## Hunting for a particular maximum zone-centre phonon frequency without LO shift among crystals with the rock-salt structure

We look for a crystal with a maximum zone-centre phonon frequency without LO shift of 130 cm⁻¹, within 20 cm⁻¹, among 10 crystals with the rock-salt structure, calculating one candidate after another with rev-vdW-DF2 in CP2K. The table that follows sets out the mean nearest-neighbour distance for each candidate, taken from earlier calculations.

```
candidate  mean nearest-neighbour distance (Å)
PbTe                                     3.301
YN                                       2.449
BaTe                                     3.518
YSb                                      3.099
CaSe                                     2.959
LaSe                                     3.051
BaSe                                     3.315
NbC                                      2.245
TiC                                      2.162
SrSe                                     3.140
```

Among crystals with the rock-salt structure, a larger mean nearest-neighbour distance has usually gone together with a lower maximum zone-centre phonon frequency without LO shift. That pattern steers the search. For TiC, the first crystal calculated, the maximum zone-centre phonon frequency without LO shift is 521 cm⁻¹. The last result is too high. Going to a larger mean nearest-neighbour distance means PbTe, with 3.301 Å, and its result is 32 cm⁻¹. A linear estimate from the two latest results places the target at about 3.073 Å in mean nearest-neighbour distance. LaSe, at 3.051 Å, is the closest remaining candidate, giving 182 cm⁻¹. A straight line through the last two results puts the target at a mean nearest-neighbour distance of about 3.138 Å. The nearest of the remaining candidates is SrSe, at 3.140 Å, and it gives 134 cm⁻¹. This is the crystal being sought, so the search ends here.